For NiSi2 (fluorite), the pressure is varied until the Drude plasma energy is within 0.01 eV of 5.49 eV. The runs use PBE in GPAW. No runs can be made at settings other than 0, 4, 8, 12 and 16 GPa.

Starting at 0 GPa, the result is 5.65 eV. The first run used the setting at one end of the range. Its value was too high. Only settings on one side are left, so 4 GPa is next. It gives 5.59 eV. The linear estimate from the last two runs is about 10.7 GPa. The closest setting that can be run is 12 GPa, and it gives 5.41 eV. From a straight line through the two latest points, the target lies at about 8.4 GPa. At 8 GPa, the nearest setting, the result is 5.49 eV. This meets the target within the tolerance. The search ends after four runs.

Runs described in this section are collected below in the order they were carried out.

\begin{tabular}{lr}
\hline
pressure (GPa) & Drude plasma energy (eV) \\
\hline
0 & 5.65 \\
4 & 5.59 \\
12 & 5.41 \\
8 & 5.49 \\
\hline
\end{tabular}